13 crystals that contain arsenic are candidates. Goal: transverse speed of sound 3.0 km/s within 0.1 km/s. The transverse speed of sound of each is computed in turn with r2SCAN in the unnamed code. Earlier calculations give the following values of mean nearest-neighbour distance for the candidates.

```
candidate,mean nearest-neighbour distance (Å)
In2BiAs (P-4m2),2.744
AlInAsP (P3m1),2.479
Al6SbAsP4 (C222),2.414
GaIn2AsP2 (Cm),2.450
AlInSbAs (P3m1),2.564
In2BAsP2 (Cm),2.211
In6SbAsP4 (C222),2.597
In2SbAs (Pmn2_1),2.691
Ga3AsN2 (I-4m2),2.068
Ga2In5As7 (R3m),2.560
In2SbAs (Pmm2),2.707
In4BiAs3 (P-43m),2.698
In2SbAs (P-4m2),2.714
```

Earlier results for crystals that contain arsenic show that those with a larger mean nearest-neighbour distance mostly have a lower transverse speed of sound. This guides the choice of candidates.

1. The first candidate is AlInSbAs, with a transverse speed of sound of 2.5 km/s.
2. Below target. Al6SbAsP4, whose mean nearest-neighbour distance is smaller at 2.414 Å, gives 3.9 km/s.
3. From a straight line through the last two points, the target corresponds to a mean nearest-neighbour distance of about 2.510 Å. AlInAsP, at 2.479 Å, comes nearest among those left and yields 3.0 km/s.

This crystal satisfies the search for 3.0 km/s. Total: three runs.